We searched for the pressure that brought the density of Ta3VS10 (Pmm2) to 5.192 g/cm³, to within 0.010 g/cm³, using MACE-MPA-0 calculations in MACE. Only a fixed set of settings was available for the simulations: 0, 1, 2, 3 and 4 GPa.

At 1 GPa, the starting point, the result was 4.990 g/cm³. The value so far was too low. Since pressure raises the density, the next run used 3 GPa, which gave 5.130 g/cm³. A straight line through the last two runs reached the target at about 3.9 GPa. The nearest available setting was 4 GPa, which gave 5.193 g/cm³. With that, the target of 5.192 g/cm³ was met, and the search stopped.